11 crystals that contain aluminium are candidates. Target volume per atom: 13.85 Å³, within 0.50 Å³. Each is calculated in turn with PBE+U in VASP 6.6.1.

The candidates, with mean atomic mass as already known:

| candidate | structure | mean atomic mass (u) |
|---|---|---|
| LiAlNi2O4 | P4/nmm | 27 |
| CaEu2Al3Si3 | P6_3/mmc | 57 |
| LiAlNi3O5 | C2/m | 29 |
| EuAl4Ga4Fe4 | I4/mmm | 59 |
| Cr2Al4O9 | Pbam | 24 |
| EuAlCuF6 | P-31c | 40 |
| Eu3Al4Pt4 | Cmcm | 122 |
| Al2Co2O5 | P6_3/mmc | 28 |
| AlFeAg2F7 | Imma | 39 |
| Al2Fe2As2O9 | Pbam | 31 |
| SmGd3Al4O12 | Pm | 46 |

Earlier results for crystals that contain aluminium show that those with a higher mean atomic mass mostly have a larger volume per atom. This guides the choice. Beginning with Al2Fe2As2O9, the result is 12.80 Å³. The value lies below the target, and a candidate with a higher mean atomic mass is taken: AlFeAg2F7 (39 u), which gives 13.54 Å³. This crystal meets the target of 13.85 Å³ within tolerance. Search ends.